## A worked example: strain along [0001] under uniaxial stress and the volume per atom of Nb8Al2C3N3 (P-3m1)

Here we search for one setting. What strain along [0001] under uniaxial stress brings the volume per atom of Nb8Al2C3N3 (P-3m1) to 12.953 Å³? We accept any result within 0.010 Å³. The runs use VASP 6.6.1 with PBE. We can only run the calculation at a fixed set of settings. These are 0, +0.75, +1.5 and +2.25 %.

Run one, at 0 %, gives 12.834 Å³. Physics tells us that stretching a crystal usually gives it more volume. The value is too low, so we step to +1.5 %. The result is 12.926 Å³. From a straight line through the last two results, we expect the target near +1.94 %. The nearest setting on offer is +2.25 %. There we get 12.974 Å³. The search ends without a match. Settings +1.5 % and +2.25 % are neighbours, and the target of 12.953 Å³ falls between their results. Neither result is close enough. The nearer one is +2.25 %, at 12.974 Å³. Drawing a straight line between them, we would expect the target at about +1.92 %.